Target mean nearest-neighbour distance for Au (bcc) and the thickness of a film with (111) faces that gets there

We want the thickness of a film with (111) faces that brings the mean nearest-neighbour distance of Au (bcc) to 2.737 Å, give or take 0.003 Å. Calculations with PBEsol, run in VASP, are used to find it. We can run at 3.7, 8.4, 13.1 and 17.8 Å and at no other settings.

The first run, at 17.8 Å, gives 2.747 Å. As the opening run used the end-most setting and the result was too high, the search can only go one way from here. 8.4 Å gave 2.717 Å.

The target lies between the results at 8.4 Å and 17.8 Å, so the next run is at 13.1 Å, between the two. It gives 2.736 Å. That is near enough to 2.737 Å. Search finished after three runs.